### Which of the crystals that contain oxygen has the required bulk modulus

Exercise: which of 14 crystals that contain oxygen has a bulk modulus of 38.03 GPa, within 5.00 GPa? The bulk modulus is calculated one candidate at a time with SevenNet-0+D3(BJ) in SevenNet 0.13.0.

Earlier calculations give the following values of volume per atom for the candidates.

| candidate | structure | volume per atom (Å³) |
|---|---|---|
| La3YZr4O14 | R-3m | 14.157 |
| YScTaNbO8 | P2 | 12.345 |
| SiSnN2O | Cc | 15.116 |
| YScSiGeO7 | P1 | 12.757 |
| In2Pb2O5 | Ima2 | 16.358 |
| K2GePbO4 | C2 | 17.604 |
| Lu2AlGaO6 | Cm | 11.996 |
| ScTaSi2O8 | I-4m2 | 10.485 |
| KTaO3 | Cmmm | 13.552 |
| Mg2HfSiO6 | R3 | 10.055 |
| MgZrTa2O8 | Cm | 12.693 |
| Zn3CdO4 | Cm | 13.192 |
| NaTaO2 | P6_3/mmc | 10.809 |
| SrTaSbO6 | F-43m | 13.743 |

Among crystals that contain oxygen, a larger volume per atom mostly goes with a lower bulk modulus, according to earlier results. The search uses this rule. The first candidate is NaTaO2. Its bulk modulus comes out as 173.54 GPa. The result exceeds the target. We therefore choose In2Pb2O5, whose volume per atom is larger (16.358 Å³), and obtain 73.59 GPa. The value exceeds the target, so the choice moves to a larger volume per atom. K2GePbO4 (17.604 Å³) gives 35.56 GPa. This crystal is the one sought, and the search ends.